# Choosing the strain along [010] under uniaxial stress for a desired minimum direct gap in BaSrZrTiO6 (Pmmm)

The minimum direct gap of BaSrZrTiO6 (Pmmm) depends on the strain along [010] under uniaxial stress, and the task is to find the setting at which it equals 2.275 eV within 0.004 eV. All calculations use PBE in CP2K 2026.2. Only the settings -2.4, -1.6, -0.8 and 0 % are available for the runs.

At -0.8 %, the first run gives a value of 2.302 eV.

The result so far is too high, but with only one point the direction of change is not yet known. A second run at -1.6 % gives 2.274 eV.

With this result the target of 2.275 eV is met within the tolerance, and the search ends.

By interpolation between the calculated results, exactly 2.275 eV would correspond to a setting of about -1.571 %.